The goal is an electron affinity of 3.168 eV, within 0.080 eV. We test 13 films that contain selenium one by one, using HSE06@PBE in GPAW. All geometries had been optimized with r2SCAN before this work.

Earlier calculations provide the following values of band gap.

```
candidate,crystal structure,film,band gap (eV)
Li3AlGa2Se3S3(010),Cm,16.5 Å,2.00
ZnCdSeS(010),Pmc2_1,14.1 Å,2.27
ZnCdSe2(11-20),R3m,8.3 Å,2.42
BeSe(110),zinc blende,14.6 Å,3.25
MgPb2Te2Se(110),I4mm,9.4 Å,1.18
Ca3SeS2(11-20),P-6m2,8.0 Å,3.17
Li2Se(110),antifluorite,12.8 Å,4.00
Ge2TeSe(010),Cm,6.1 Å,1.19
Tl3AsSe2S(010),Cm,14.4 Å,1.61
MgPbSeS(11-20),P-6m2,7.9 Å,2.29
BaSe(110),rock salt,11.6 Å,2.36
Zn2CdSeS2(100),I-4m2,5.9 Å,2.81
Cd2SeS(11-20),P3m1,8.4 Å,2.52
```

In earlier results for films that contain selenium, a smaller electron affinity mostly comes with a larger band gap. Candidates are chosen with this in mind.

1. First, Zn2CdSeS2(100): the electron affinity is 3.601 eV.
2. Since the value is too high, we try BeSe(110). Its band gap of 3.25 eV is larger. The result is 3.187 eV.

The result is close enough to 3.168 eV, so this is the crystal looked for.